Among 10 crystals that contain aluminium, one is sought with an effective hole mass of 0.18 mₑ, within 0.04 mₑ. Since each effective hole mass must be calculated with PBE in VASP, the candidates are taken one by one. Earlier calculations give the band gap for each candidate, as shown below.

```
candidate           band gap (eV)
Al4GaBN6 (P3m1)             3.422
LaScAl2O6 (Imm2)            3.698
AlGa3H12 (R-3m)             0.742
Al2Ga3BP6 (Cm)              1.222
Al3Ga3As2P4 (Pmm2)          1.359
AlGa3In2P6 (C2)             1.328
AlGa2P2N (Imm2)             0.376
Sc4Al3InN8 (C2/m)           1.052
LaAl2SbO6 (R32)             1.758
BaAlGaTe4 (I222)            0.910
```

For crystals that contain aluminium, earlier results indicate that a larger band gap mostly goes with a larger effective hole mass, and the choice of candidates is guided by this. The first candidate is Al2Ga3BP6, and its effective hole mass comes out as 0.28 mₑ. This is too high, so a crystal with a smaller band gap is chosen next: BaAlGaTe4, with a band gap of 0.910 eV. It gives 0.33 mₑ. The calculation for BaAlGaTe4 does not follow the rule of thumb, since it moved away from the target. The band gap alone is therefore not decisive, and the search continues. Since the value lies above the target, AlGa2P2N follows, with its smaller band gap of 0.376 eV. It yields 0.21 mₑ. This crystal is therefore the one that was sought, and the search ends here.